**Finding a crystal with a set maximum atomic spin moment among sheets that contain vanadium**

Goal: find among 11 sheets that contain vanadium a crystal whose maximum atomic spin moment is 1.20 μB, within 0.03 μB. Each candidate was calculated separately with PBE+D3(BJ) in the unnamed plane-wave code.

The table below lists the density of states near the Fermi level of each candidate, taken from earlier calculations.

| candidate | form | DOS within 0.2 eV of the Fermi level (states/eV per atom) |
|---|---|---|
| V4Te6SeS | single layer | 0.64 |
| VBrO | 2 layers | 0.77 |
| VClO | single layer | 0.75 |
| VSe2 | 4 layers | 0.68 |
| TiVTe4 | 2 layers | 0.57 |
| VSnSeS3 | single layer | 0.48 |
| HfVS4 | 2 layers | 0.44 |
| VSnS4 | 2 layers | 0.37 |
| NbVSnS6 | single layer | 0.41 |
| Ta3VSe8 | single layer | 0.41 |
| TiVSnS6 | single layer | 0.38 |

Earlier results for sheets that contain vanadium showed that those with a higher density of states near the Fermi level mostly have a larger maximum atomic spin moment. This guided the choice of candidates. The first candidate was VClO, and its maximum atomic spin moment came out as 1.49 μB. The value was above the target. We moved to a lower density of states near the Fermi level and took TiVTe4 (0.57 states/eV per atom), which gave 1.19 μB. It was within the tolerance, so this crystal was the one sought and the search stopped.